For AlCuF4 (P-43m), I want the pressure that puts the volume per atom at 12.880 Å³, within 0.050 Å³. The runs use PBEsol in Quantum ESPRESSO. My calculations cover 0, 2, 4 and 6 GPa and nothing else.

Starting at 0 GPa, I get 13.592 Å³. So far the result is too high, and pressure lowers the volume per atom. I therefore tried 2 GPa next and got 13.203 Å³. From a straight line through the last two points, the target should lie at about 3.7 GPa. The closest setting I can use is 4 GPa, and it gives 12.853 Å³. This falls within the tolerance, so I ended the search.